# Tuning the minimum direct gap of KNbO3 (P4mm) by biaxial strain in the (001) plane

The biaxial strain in the (001) plane is sought at which the minimum direct gap of KNbO3 (P4mm) comes to 3.50 eV, to within 0.03 eV. Runs use G0W0@PBE with VASP. Structures used here come from an earlier relaxation with LDA. Calculations are available only at 0, +0.75, +1.5 and +2.25 %.

Starting at 0 %, the run gives 3.59 eV. Because the first run, at the end of the range, gave too high a value, all remaining candidates lie on one side. The next is +1.5 %, with a result of 3.29 eV. The last two results, joined by a straight line, point to about +0.45 %. At +0.75 %, the nearest setting, the result is 3.44 eV. The target of 3.50 eV lies between the results for 0 % and +0.75 %, which are neighbouring settings, but neither result is within the tolerance. The closest is +0.75 %, with 3.44 eV. A straight line between the two results reaches the target at about +0.45 %.